This entry identifies which of 13 nitrogen-doped crystals has a substitution energy of 4.9 eV, within 0.3 eV. It calculates the substitution energy for one candidate at a time with PBEsol in VASP 6.6.1. Earlier calculations provide the change in volume per atom of every candidate. The table shows these values.

| candidate | crystal structure | defect | change in volume (%) |
|---|---|---|---|
| WMoO6 | P4cc | N-doped, cell of 32 atoms | 0.58 |
| HfTiW2O8 | Cmmm | N-doped, cell of 24 atoms | 0.09 |
| TaNbV2O10 | P4 | N-doped, cell of 28 atoms | 0.83 |
| SiGe | Imm2 | N-doped, −1% biaxial strain in the (001) plane, cell of 32 atoms | -5.19 |
| IrRuO4 | Cmmm | N-doped, −1.5% biaxial strain in the (100) plane, cell of 24 atoms | 0.08 |
| Ag2S | Cmcm | N-doped, −2.4% biaxial strain in the (001) plane, cell of 24 atoms | -1.62 |
| Sr2Sc2As2C | P-6m2 | N-doped, cell of 28 atoms | -0.86 |
| TiSiC2 | P3m1 | N-doped, cell of 48 atoms | -0.43 |
| Nb2CS | P6_3/mmc | N-doped, cell of 32 atoms | -0.20 |
| LaTa3O9 | C2/m | N-doped, cell of 26 atoms | 0.81 |
| Al2O3 | R3m | N-doped, cell of 35 atoms | 0.83 |
| CdS | zinc blende | N-doped, cell of 32 atoms | -2.92 |
| Sr3AlO | Pm-3m | N-doped, cell of 40 atoms | 0.60 |

For nitrogen-doped crystals, earlier results link a larger change in volume per atom to a higher substitution energy in most cases. The choice of the next candidate follows this trend.

A calculation for N-doped IrRuO4, the first candidate, gives a substitution energy of 2.0 eV.

That is too low, so the next candidate has a larger change in volume per atom: N-doped TaNbV2O10, with a change in volume per atom of 0.83 %. It gives 5.3 eV.

The last two results, joined by a straight line, point to a change in volume per atom of about 0.74 %. N-doped LaTa3O9 (0.81 %) lies nearest and gives 5.4 eV.

The result for N-doped LaTa3O9 moves away from the target, against the rule of thumb, so the change in volume per atom does not settle the matter alone. Since the value lies above the target, the search picks N-doped WMoO6, whose change in volume per atom of 0.58 % is smaller. It gives 4.8 eV.

This crystal is the one the search looks for, so the search stops here.